Using PBEsol in SIESTA, I look for the biaxial strain in the (0001) plane at which the volume per atom of Ti3Mo3Si2C4 (P3m1) equals 11.82 Å³, within 0.01 Å³. Runs are available at -0.8, 0, +0.8 and +1.6 % and at no other setting.

I start at 0 % and get 11.73 Å³. The current result is too low. I use the fact that stretching a crystal usually gives it more volume to choose the side, and run +1.6 %. The result is 11.92 Å³.

By a straight line through the two most recent points, the target lies at about +0.76 %. At +0.8 %, the closest setting I can use, I get 11.82 Å³. That is within the tolerance, which ends the search.